**Ga3CuAs2Te2 (P-4m2): choosing the share of As replaced by P to obtain a given density**

Calculations with VASP, using HSE06, are employed to determine the share of As replaced by P at which the density of Ga3CuAs2Te2 (P-4m2) equals 5.296 g/cm³ to within 0.020 g/cm³. Calculations are, however, available only at 0, 25, 50, 75 and 100 %, so the answer must be drawn from these settings alone.

Starting at 0 %, one obtains 5.621 g/cm³. At the extreme setting tried first, the value came out too high. This leaves only the settings on one side of it, and of these 50 % is the next to be tried, yielding 5.388 g/cm³. Taking the last two results to lie on a straight line gives an estimate of about 70 %, and the run is made at the nearest available setting, 75 %. It gives 5.286 g/cm³. This agrees with the target of 5.296 g/cm³ to within the tolerance, and the search ends after three runs.

The table that follows sets out all of these runs in the sequence in which they were performed.

| share replaced (%) | density (g/cm³) |
|---|---|
| 0 | 5.621 |
| 50 | 5.388 |
| 75 | 5.286 |